The aim of this series of runs is to find the biaxial strain in the (100) plane at which the volume per atom of TiTaO4 (Cmmm) reaches 11.33 Å³, within 0.03 Å³. Each run is a PBE calculation in VASP. The settings available for runs are -1.5, -0.75, 0, +0.75 and +1.5 %, and each run uses exactly one of them.

The first run, at 0 %, gives 11.46 Å³.
The result up to here was too high. Given that stretching a crystal usually gives it more volume, the appropriate next setting was -1.5 %, and it gave 11.18 Å³.
From a straight line through the previous two points, the target should lie at about -0.70 %. The run at -0.75 %, the closest setting available, returns 11.32 Å³.
This meets the target of 11.33 Å³ within the tolerance, and the search stopped after three runs in total.